# Finding the share of Mo replaced by Co that gives WMo3 (P2/m) a chosen volume per atom

Task: find the share of Mo replaced by Co at which WMo3 (P2/m) has a volume per atom of 12.078 Å³, give or take 0.200 Å³. Each run uses PBEsol in VASP. Runs are only possible at 0, 33.3, 50, 83.3 and 100 %.

A first calculation at 33.3 % gives 14.293 Å³. The value is above the target. To find out which way to move, we add a run at 50 %. This gives 13.524 Å³. On a straight line through the last two results, the target lies at about 81 %. At 83.3 %, the nearest available setting, we get 12.019 Å³. Done. At 83.3 % we get 12.019 Å³, which meets the target of 12.078 Å³.